Using G0W0@PBE in VASP, we calculate the band gap of 10 crystals that contain indium one by one until one reaches 3.28 eV within 0.10 eV. Before these calculations, all structures had been relaxed with PBE. The mean atomic mass of each candidate is already known:

| candidate | structure | mean atomic mass (u) |
|---|---|---|
| Ga5InN6 | P2/m | 46 |
| In2Se3 | Imm2 | 93 |
| GaIn2AsP2 | P3m1 | 73 |
| Al3InN4 | Pm | 31 |
| InBN2 | P-4m2 | 38 |
| Al5InN6 | P31m | 28 |
| Al3InN4 | Cmmm | 31 |
| Al3InSb2As2 | Cmm2 | 74 |
| InBN2 | R-3m | 38 |
| Y2InN3 | P-3m1 | 56 |

The choice is guided by earlier results for crystals that contain indium: there, a higher mean atomic mass mostly means a smaller band gap.

The first candidate is InBN2 (P-4m2), with a band gap of 1.43 eV.

Below target. The next candidate, Al5InN6, has a lower mean atomic mass of 28 u and gives 4.21 eV.

Too high. We move to a higher mean atomic mass and take Al3InN4 (Pm) (31 u), which gives 3.21 eV.

With the target, 3.28 eV, met, this is the crystal sought. The search ends after three runs.